The volume per atom of ZrGeO4 (P2_1/m) as a function of the strain along [010] under uniaxial stress

Using GPAW with PBE, runs at several settings were made to find the strain along [010] under uniaxial stress at which the volume per atom of ZrGeO4 (P2_1/m) is 11.871 Å³, within 0.020 Å³. Only the settings -2, -1, 0, +1 and +2 % were available for the runs.

Starting at 0 %, the calculation returns 11.988 Å³. Physics gives a clear hint here: stretching a crystal usually gives it more volume. With the value too high, the next setting to try was -2 %, and it produced 11.782 Å³.

From a linear estimate based on the last two runs, the target should be reached at about -1.1 %. Running at the nearest available setting, -1 %, gives 11.882 Å³. This value is sufficiently close to the target, and so no further runs were needed.

To give a complete picture, the runs are set out below in the same order in which they were made.

| strain (%) | volume per atom (Å³) |
|---|---|
| 0 | 11.988 |
| -2 | 11.782 |
| -1 | 11.882 |